We search 13 crystals of space group P3m1 that contain selenium for an elastic constant C33 of 63.9 GPa, within 2.0 GPa, calculating one candidate at a time with SevenNet-0 in SevenNet.

Previous calculations supply the following values of formation energy:

```
candidate,formation energy (eV/atom)
Hg2SeS,-0.164
Zn2SeS,-0.752
Ge2Sn4Te5Se,-0.263
Zn3HgSe2S2,-0.586
MgZn3Se4,-0.846
Cd2SeS,-0.630
MgHg5Se3S3,-0.364
CdSn2Te2Se,-0.369
Cd6TeSeS4,-0.594
Mn5HgSe2S4,-0.407
MgCdSeS,-0.984
Li3LaSeC,-0.546
Zn6TeSeS4,-0.703
```

Within crystals of space group P3m1 that contain selenium, earlier results link a higher formation energy to a lower elastic constant C33 in most cases. This points the search to the next candidate. For MgZn3Se4, calculated first, the result is 97.9 GPa. The last value is too high. A higher formation energy points to Mn5HgSe2S4, at −0.407 eV/atom, which gives 70.3 GPa. A straight line through the last two results puts the target at a formation energy of about −0.305 eV/atom. Of the remaining candidates, Ge2Sn4Te5Se comes nearest, with −0.263 eV/atom, and it gives 36.2 GPa. The last two results, joined by a straight line, reach the target at a formation energy of about −0.380 eV/atom. Next comes CdSn2Te2Se, the closest left at −0.369 eV/atom, which gives 62.6 GPa. Its value matches the target of 63.9 GPa within the tolerance, so this is the crystal the search looked for.